The biaxial strain in the (001) plane is sought at which Ti3NbO8 (C2/m) has an in-plane stress of 3.7 GPa (tolerance 0.7 GPa). Runs are done with PBE in VASP. No settings other than -2.4, -1.2, +1.2 and +2.4 % can be run.

Run 1 at +2.4 %: 7.0 GPa.

The result so far is too high, and more stretching needs more tensile stress. On that basis the search continues with +1.2 %, which returns 3.5 GPa. The search ends here, since the result is close enough to the target. Total: two runs.